Calculations with PET-MAD-S 1.6, performed in UPET 0.3.1, are used to determine the pressure at which Sr2ZrHfO6 (P4/mmm) attains a volume per atom of 13.92 Å³, within 0.03 Å³. Results may be obtained at 0, 2, 4, 6 and 8 GPa, but not at intermediate or other settings.

At 0 GPa, the first run yields 14.08 Å³. At this stage the result was too high. It is known that pressure lowers the volume per atom. Accordingly, the search moved to 4 GPa, where the calculated value was 13.76 Å³. Drawing a straight line through the two latest results gives about 2.0 GPa for the target. The run is made at 2 GPa, the nearest available setting, and yields 13.92 Å³. As this is within the tolerance of the target value, no further runs were made. The search required three runs.